## Finding the biaxial strain in the (100) plane that gives MgBe3O4 (I-42m) a chosen band gap

For MgBe3O4 (I-42m), we look for the biaxial strain in the (100) plane that gives a band gap of 6.767 eV, to within 0.004 eV. Each run is an r2SCAN calculation in VASP. We can carry out runs at -1.5, -1, -0.5 and 0 % and at no other settings.

Our first calculation is made at −0.5 %. It gives 6.707 eV. Too low, then. One point says nothing about direction, so we add a run at −1.5 % and obtain 6.764 eV. The search is finished, since this value is close enough to 6.767 eV. It took two runs.